Finding a target interlayer binding energy among sheets that contain selenium

Sought here is a crystal among 8 sheets that contain selenium with an interlayer binding energy of 0.244 J/m², within 0.004 J/m². Values come from rev-vdW-DF2 in Quantum ESPRESSO 7.5, one candidate at a time. Known values of the layer spacing, from earlier calculations, for each candidate:

| candidate | form | layer spacing (Å) |
|---|---|---|
| GaInSe2 | turned 180°, Se over a hollow | 8.223 |
| GeSe | turned 180°, Ge over Ge | 4.470 |
| WSe2 | turned 180°, Se over W | 6.580 |
| MoSe2 | turned 180°, Se over a hollow | 6.635 |
| In2SeS | parallel, S over In | 8.273 |
| HgGeSe2 | turned 180°, Se over a hollow | 7.489 |
| HfSeS | parallel, Se over Hf | 6.191 |
| GaSe | turned 180°, Se over Se | 8.704 |

Guiding the choice is a trend from earlier results for sheets that contain selenium: those with a larger layer spacing mostly have a lower interlayer binding energy. Starting with HfSeS gives 0.260 J/m². Since the result exceeds the target, MoSe2 follows, with a larger layer spacing of 6.635 Å, and yields 0.309 J/m². This time the rule fails: MoSe2 moves away from the target, so more than layer spacing is at play. The search proceeds. Since the result exceeds the target, GaInSe2 follows, with a larger layer spacing of 8.223 Å, and yields 0.247 J/m². With a result matching 0.244 J/m², this crystal is the one looked for. It took three runs.